### Selecting a crystal by volume per atom from crystals that contain silver

Which of 13 crystals that contain silver comes to a volume per atom of 8.6 Å³, within 0.5 Å³? Calculations with vdW-DF3-opt1 in Quantum ESPRESSO, made one candidate at a time, answer this.

The search draws on the known mean atomic mass of each candidate, given in this table.

```
candidate	mean atomic mass (u)
Al2GaAg3Se6 (C2)	77
NiAgSn (I4/mmm)	95
Ag6SbAsO8 (P23)	61
LiCdAgSiSe4 (I-4)	71
CdCuAgSiSe4 (I-4)	78
AlAg7 (Fm-3m)	98
LiAgB2O4 (I-4)	25
Li2AgPSe4 (I-42m)	59
InCdAgSiSe4 (I-4)	85
LiAgB2Te4 (I-4)	81
AlAgTe2 (P3m1)	98
Al7Ag (Fm-3m)	37
LiAgB2S4 (I-4)	33
```

For crystals that contain silver, earlier results indicate that the volume per atom is mostly larger where the mean atomic mass is higher. I chose the candidates accordingly.

I began with LiAgB2S4, which gave 15.3 Å³. To bring the value down, I chose LiAgB2O4, whose mean atomic mass is lower at 25 u. Its result was 8.5 Å³. With this result inside the tolerance, this crystal is the one sought, found after two runs.